We want to find the share of Ga replaced by B at which GaAs (zinc blende) has a transverse speed of sound of 4.060 km/s, give or take 0.100 km/s. The runs use PBEsol in VASP 6.6.1. We can run the calculation at 0, 25, 50, 75 and 100 %, and at no other setting.

At 50 %, the first calculation gives 3.536 km/s.

Too low so far. We need a second point to see the trend, and a run at 0 % gives 2.854 km/s.

Drawing a straight line through the last two results, we expect the target at about 88 %. The nearest setting we can use is 100 %, and it gives 4.946 km/s.

The target is now bracketed by 50 % and 100 %. A run at 75 %, in between, gives 4.107 km/s.

This is within the tolerance, so the search ends here.

An interpolation between the runs suggests that exactly 4.060 km/s lies at about 72.9 %.